Searching films with (110) faces for a target work function

For 9 films with (110) faces, PBEsol calculations in SIESTA 5.4.2 determine the work function one crystal at a time until one matches 4.29 eV within 0.06 eV. From earlier calculations, the mean nearest-neighbour distance of every candidate is known:

| candidate | crystal structure | film | mean nearest-neighbour distance (Å) |
|---|---|---|---|
| LaAlGe(110) | I4_1md | 6.2 Å | 2.681 |
| AlCoCu(110) | half-Heusler | 9.7 Å | 2.342 |
| TiNbCu2(110) | P4mm | 6.6 Å | 2.533 |
| LuAu(110) | CsCl type | 12.3 Å | 2.941 |
| Ti2CuRu(110) | P4/mmm | 6.5 Å | 2.558 |
| Ni2Pt(110) | – | 7 Å, Pt at the surface | 2.444 |
| Cu(110) | fcc | 5.1 Å | 2.462 |
| AlRu(110) | CsCl type | 4.2 Å | 2.590 |
| Al2GaNi3Cu3(110) | – | 12 Å, Ga at the surface | 2.424 |

Earlier results for films with (110) faces show that those with a larger mean nearest-neighbour distance mostly have a smaller work function. This guides the choice among the candidates. We start with LaAlGe(110), whose work function comes out as 3.27 eV. Too low, so we choose Al2GaNi3Cu3(110), whose mean nearest-neighbour distance is smaller at 2.424 Å. Its result is 4.72 eV. The last two results, joined by a straight line, point to a mean nearest-neighbour distance of about 2.500 Å. Of the candidates left, TiNbCu2(110) lies closest with 2.533 Å. It gives 4.09 eV. From a straight line through the last two points, the target lies at a mean nearest-neighbour distance near 2.498 Å. The nearest remaining crystal, Cu(110) at 2.462 Å, returns 4.26 eV. This is the crystal the search looks for, so the search stops.